# Search among crystals that contain gallium for a target maximum zone-centre phonon frequency without LO shift

The search covers 14 crystals that contain gallium. Maximum zone-centre phonon frequency without LO shift is calculated successively with SevenNet-0 in SevenNet until a value within 20.0 cm⁻¹ of 207.3 cm⁻¹ is found. For each candidate, the volume per atom from earlier calculations is listed below.

```
candidate          volume per atom (Å³)
Sc7GaN8 (Pmm2)                   14.335
Ga7As2P3N2 (Cm)                  18.885
Al2Ga5As6P (R3m)                 23.243
CsGaCl3 (Fm-3m)                  29.785
ZnGaAu (P-62m)                   17.629
GaAlN2 (R-3m)                     8.934
Ga2SiGeO7 (Cm)                   11.512
GaIn3P4 (P-43m)                  24.956
GaIn2As3 (Imm2)                  27.614
Sc2AlGaO6 (P-6m2)                10.970
GaInSb2 (P3m1)                   33.286
GaSb (wurtzite)                  30.021
TiGa (P4/mmm)                    15.706
Ga2PbTe4 (I-4m2)                 32.421
```

For crystals that contain gallium, earlier results indicate that the maximum zone-centre phonon frequency without LO shift is mostly lower where the volume per atom is larger. Candidates are selected accordingly.

1. For GaIn3P4, the first candidate, the calculation gives 310.3 cm⁻¹.
2. Too high. Next candidate with a larger volume per atom: GaIn2As3 (27.614 Å³), result 212.8 cm⁻¹.

Search complete: this crystal meets 207.3 cm⁻¹.